The task is to locate the biaxial strain in the (001) plane at which Sr2MgWO6 (I4/m) reaches a maximum zone-centre phonon frequency without LO shift of 848.7 cm⁻¹, with a tolerance of 2.0 cm⁻¹. Calculations were done with PBE in VASP. Runs are available only at -3.6, -2.4, -1.2 and 0 %.

A first calculation at 0 % returns 812.0 cm⁻¹. The first run used the setting at one end of the range, and its value came out too low. Only settings on one side remain, so −2.4 % is next. It gives 834.0 cm⁻¹.

On a linear estimate the target lies at about −4.0 %. Running at the nearest available setting, −3.6 %, yields 849.2 cm⁻¹. Since this is within tolerance, the search ends after three runs.

For reference, the runs are tabulated here in the sequence in which they were carried out.

| strain (%) | max. phonon at Γ, no LO shift (cm⁻¹) |
|---|---|
| 0 | 812.0 |
| −2.4 | 834.0 |
| −3.6 | 849.2 |